## Ba2SiO4 (Pnma): finding the biaxial strain in the (010) plane that gives the wanted density

For Ba2SiO4 (Pnma), which biaxial strain in the (010) plane gives a density of 5.486 g/cm³? A result within 0.010 g/cm³ counts. We find out with PET-OMAD-S in UPET. Pick from -1.5, -0.75, 0, +0.75 and +1.5 %. Those are the only settings we can run.

The first try is at 0 %, and it gives 5.537 g/cm³. With the value too high, we look to what we know: stretching a crystal usually lowers its density. This points to +1.5 %, which gives 5.433 g/cm³. From the last two runs, a linear estimate puts the target at about +0.74 %. We take +0.75 %, the closest available. It gives 5.485 g/cm³. That is within the tolerance, so the search stops here.